Which of 11 crystals of space group P4/mmm that contain iodine has a maximum zone-centre phonon frequency without LO shift of 187 cm⁻¹, within 10 cm⁻¹? The maximum zone-centre phonon frequency without LO shift is calculated for one candidate at a time, with PET-OMAD-S in UPET.

The candidates and their known values of the mean atomic mass are given below.

```
candidate,mean atomic mass (u)
MgZr2IN3,53.67
Cs3I2Br,122.07
RbPbI2Br,125.27
CsRbPb2I6,139.42
K2IBr,71.25
CsKPb2I6,134.78
CsAgPb2I6,141.66
Cs2NaInI6,116.50
CsNaPb2I6,133.17
YTi2S4I,54.97
CsCaIBr2,91.94
```

Within crystals of space group P4/mmm that contain iodine, those with a higher mean atomic mass have mostly shown a lower maximum zone-centre phonon frequency without LO shift in earlier results, and this guides the search.

The first candidate is CsRbPb2I6, and its maximum zone-centre phonon frequency without LO shift comes out as 118 cm⁻¹. To bring the value up, the search moves to a lower mean atomic mass. With 122.07 u, Cs3I2Br is chosen, and it gives 86 cm⁻¹. The result for Cs3I2Br moved away from the target, against the rule of thumb, so the mean atomic mass does not account for everything. The search goes on. Since the value is too low, we turn to Cs2NaInI6, with a lower mean atomic mass of 116.50 u. The result is 187 cm⁻¹. This is the crystal that was sought, and no further candidates need to be checked.